For Hg2AsF (P-6m2), we seek the biaxial strain in the (0001) plane that brings the mean nearest-neighbour distance to 2.6126 Å, allowing a deviation of 0.0040 Å. The values come from GPAW calculations with PBE. Calculations are available at -1.5, -0.75, 0, +0.75 and +1.5 % and at no other settings.

The first run, at 0 %, gives 2.6501 Å. With the current result too high, the next step follows from the fact that stretching a crystal usually moves its atoms apart. That step is −1.5 %, and its value is 2.6103 Å. That is close enough to the target of 2.6126 Å, so no further run is needed. If the runs are interpolated, the setting for exactly 2.6126 Å comes out at about −1.413 %.